# Finding the strain along [1-100] under uniaxial stress at which Cd2TeS (R3m) reaches a wanted volume per atom

Problem: at which strain along [1-100] under uniaxial stress does the volume per atom of Cd2TeS (R3m) reach 29.671 Å³, within 0.010 Å³? I answer this with PET-MAD-S 1.6+D3(BJ) calculations in UPET 0.3.1. The settings available to me are 0, +1, +2 and +3 %, and nothing in between.

A first run at 0 % yields 29.430 Å³.
The result is too low. I know that stretching a crystal usually gives it more volume, so the next setting is +2 %. It gives 29.597 Å³.
A straight line through the last two runs reaches the target at about +2.9 %. The nearest available setting is +3 %, which gives 29.675 Å³.
That is close enough to the target of 29.671 Å³, and I stop.